Out of 13 crystals that contain potassium, we want the one with an effective electron mass of 0.36 mₑ within 0.02 mₑ. The effective electron mass comes from r2SCAN calculations in VASP, done candidate by candidate. Before starting, it helps to have the minimum direct gap of each candidate at hand. These values come from earlier calculations:

\begin{tabular}{lrr}
\hline
candidate & structure & minimum direct gap (eV) \\
\hline
K2TaNbO6 & R3m & 2.6 \\
KBe2BH2O3 & R32 & 5.6 \\
K4PbTe3 & I4/mcm & 1.4 \\
KGaO2 & R-3m & 4.1 \\
K2PdF6 & Fm-3m & 2.6 \\
K3InF6 & Fm-3m & 6.3 \\
KAgCl2 & P-3m1 & 3.2 \\
KBaI3 & R-3 & 4.7 \\
K3Na3Bi2 & P-6m2 & 0.4 \\
KPbCl3 & cubic perovskite & 2.5 \\
K2CO3 & C2/c & 4.6 \\
K2SnBr6 & P2\_1/c & 2.2 \\
K6ZnTe4 & P6\_3mc & 2.0 \\
\hline
\end{tabular}

Among crystals that contain potassium, a larger minimum direct gap mostly goes with a larger effective electron mass, according to earlier results. This tells us where to look first.

For KBe2BH2O3, the first candidate, the effective electron mass is 0.73 mₑ.

Too high. The next candidate is KGaO2, with a smaller minimum direct gap of 4.1 eV, and it gives 0.34 mₑ.

This is close enough to the target of 0.36 mₑ, and the search ends with this crystal after two runs.